Which of the 11 crystals that contain bromine has a band gap of 6.1 eV, to within 0.1 eV? Calculations with HSE06@PBE in GPAW answer this, taking one candidate at a time. The geometries were taken from a prior relaxation with PBEsol.

The mean atomic mass of each candidate, known beforehand, is given in the table.

```
candidate,mean atomic mass (u)
CsKBr2 (P-3m1),82.95
NaAg2IBr2 (P3m1),87.57
Na3Li3Br2Cl4 (C2/m),32.62
PbBrF (P4/nmm),102.03
K3BrO (Pm-3m),42.64
K2IBr (P4/mmm),71.25
RbInBrCl (P4mm),78.91
NaAgIBr (R3m),84.42
K2BrF (P4/mmm),44.27
Tl3I2Br (P4/mmm),157.81
RbMgHBr2 (Pmmm),54.12
```

Earlier results for crystals that contain bromine show that those with a higher mean atomic mass mostly have a smaller band gap. This guides the choice of the next candidate. The first candidate is NaAgIBr, with a band gap of 3.0 eV. The result falls short of the target. The next candidate has a lower mean atomic mass: Na3Li3Br2Cl4 (32.62 u), giving 6.1 eV. With this result the crystal matches the target of 6.1 eV within the tolerance, and the search stops.